To find a minimum direct gap of 3.362 eV, within 0.100 eV, among 15 films with (100) faces, I ran r2SCAN calculations in VASP for one candidate after another. Listed here is the mean nearest-neighbour distance of each candidate, as obtained in earlier calculations.

```
candidate        crystal structure    film  mean nearest-neighbour distance (Å)
LiC(100)                      Immm   9.1 Å                               1.7119
MgSb2O6(100)              P4_2/mnm   7.0 Å                               1.9473
CdHg4S5(100)                  Imm2   4.2 Å                               2.4717
YSc2InN4(100)               I4/mmm   9.3 Å                               2.2378
ZnSn2O3(100)                  C2/m   8.9 Å                               2.0445
Ga2In3P5(100)                   C2   9.0 Å                               2.4225
SrAgSF(100)                 P4/nmm   4.0 Å                               2.4583
In5Sb3P2(100)                 Imm2   4.4 Å                               2.5919
In3SbAs2(100)                I-4m2   4.4 Å                               2.6315
LiGaO2(100)                 Pna2_1   8.1 Å                               1.8069
Sn4PbTe4Se(100)             I4/mmm   8.8 Å                               2.9479
GaAlN2(100)                 Pca2_1  10.9 Å                               1.8503
SnSiO4(100)                P-42_1m   4.5 Å                               1.6838
AlIn2SbAs2(100)               Imm2   4.4 Å                               2.5397
LaZnSbO(100)                P4/nmm   4.2 Å                               2.4187
```

Earlier results for films with (100) faces show that those with a larger mean nearest-neighbour distance mostly have a smaller minimum direct gap, and this is used to guide the choice of candidates.

Starting with LiGaO2(100), the result is 2.461 eV. Too low, so SnSiO4(100) was next, as its mean nearest-neighbour distance of 1.6838 Å is smaller. The result was 3.368 eV. This crystal is accordingly the one that was being looked for, and no further candidates need to be examined.